We look for a crystal among 10 crystals of space group I-4m2 with a formation energy of −0.6754 eV/atom, to within 0.0500 eV/atom. Each run covers one candidate, with r2SCAN in GPAW.

Earlier calculations give the following volume per atom for the candidates:

```
candidate	volume per atom (Å³)
TiWO4	11.0
SnBN2Cl	13.4
PbBiSbTe4	35.7
YScIn2N4	12.9
AlB2PN2	9.4
SiPb	24.1
GaIn2Sb3	32.8
ScGeBiTe4	31.6
AlGa2P2N	17.2
GaSi	17.0
```

Earlier results show that for crystals of space group I-4m2 the volume per atom and the formation energy mostly rise together: a larger volume per atom, a higher formation energy. The choice follows this rule.

PbBiSbTe4 comes first and gives −0.1496 eV/atom.

The result is above the target, so the next candidate has a smaller volume per atom. ScGeBiTe4, at 31.6 Å³, gives −0.4817 eV/atom.

Too high. We move to a smaller volume per atom and take SiPb (24.1 Å³), which gives 0.5842 eV/atom.

SiPb goes against the expected trend and lands further from the target, so more than volume per atom matters here. The search continues. Since the value is too high, we pick AlB2PN2, whose volume per atom is smaller at 9.4 Å³. The result is −0.6803 eV/atom.

That matches the target of −0.6754 eV/atom, so this crystal is the one sought. The search ends after four runs.